The aim is to find, among 8 crystals that contain sulfur, a crystal whose band gap is 0.84 eV within 0.01 eV. We calculate one candidate after another, using AM05 in ABINIT. We took the crystal structures as relaxed beforehand with PBE+D3(BJ). The mean atomic mass of each candidate is already known and is listed below.

```
candidate        mean atomic mass (u)
HfSnS4 (P-3m1)                     71
WMoS4 (P-6m2)                      68
WS2 (P6_3/mmc)                     83
ZrSnS4 (P-3m1)                     56
MoS2 (P6_3/mmc)                    53
PtSnS4 (P-3m1)                     74
TiSnS4 (P-3m1)                     49
WMoS4 (P-3m1)                      68
```

Within crystals that contain sulfur, earlier results show the mean atomic masses and band gaps mostly rising together, with a higher mean atomic mass usually meaning a larger band gap. This is what guides our choice.

The first candidate is WMoS4 (P-3m1), and its band gap comes out as 0.77 eV. The value is too low. HfSnS4 has a higher mean atomic mass, namely 71 u, so it comes next, giving 0.84 eV. So this is the crystal in question, and no further candidates need to be checked.